To pin down the share of Al replaced by In at which Al2AsP (Cm) had a density of 2.938 g/cm³, within 0.100 g/cm³, a series of PBE runs was made in GPAW. Only a fixed set of settings was available for the simulations: 0, 16.7, 50, 83.3 and 100 %.

The search began at 50 %, which gave 4.160 g/cm³.

Too high, and with only one point the direction was unknown. A second run at 16.7 % gave 3.411 g/cm³.

The change was in the right direction but too small, so 0 % was tried next and gave 2.989 g/cm³.

With that, the target of 2.938 g/cm³ was met, and the search stopped.

For reference, the runs appear below in the sequence in which they were performed.

```
share replaced (%)  density (g/cm³)
50                            4.160
16.7                          3.411
0                             2.989
```